Screening crystals of space group I-4 for a target band gap

This search covers 10 crystals of space group I-4. The target is a band gap of 4.734 eV, within 0.200 eV. PBE+D3(BJ) calculations in Quantum ESPRESSO 7.5 are run for one candidate at a time. Before these calculations, all structures had been relaxed with PBEsol. The table below lists the mean atomic mass of each candidate, which is already known.

| candidate | mean atomic mass (u) |
|---|---|
| AlAsO4 | 27.65 |
| SiSnS4 | 45.84 |
| Ga2CuAgSe4 | 78.34 |
| SiGeSn2O8 | 38.84 |
| Al2AsPO8 | 23.99 |
| AlBiO4 | 49.99 |
| In2CuAgSe4 | 89.62 |
| Al2CuAgSe4 | 67.66 |
| Al5As4P | 46.56 |
| Ga2CdTe4 | 108.89 |

Among crystals of space group I-4, a higher mean atomic mass mostly goes with a smaller band gap. The search uses this rule to choose the next candidate.

The first candidate is In2CuAgSe4. Its band gap comes out as 0.000 eV. The result falls short of the target. So we choose Al2AsPO8, whose mean atomic mass is lower at 23.99 u. Its result is 4.787 eV. This is the crystal that was looked for. No further candidates need to be checked.